Problem: for ZnCdCu4Sn2S8 (C2), which biaxial strain in the (001) plane brings the minimum direct gap to 1.277 eV within 0.006 eV? Each trial is an HSE06 calculation in VASP. Only the settings -2, -1, 0, +1 and +2 % can be used for runs.

At 0 %, the first run gives 1.382 eV. This is too high, and one run cannot show which way to go, so a second run is made at +1 %. It gives 1.346 eV.

Drawing a straight line through the last two points puts the target near +2.9 %. We run the nearest setting, +2 %, and get 1.281 eV. Close enough to 1.277 eV, within the tolerance. Done.

The complete sequence of runs is given in the table that follows.

```
strain (%)  minimum direct gap (eV)
0                             1.382
1                             1.346
2                             1.281
```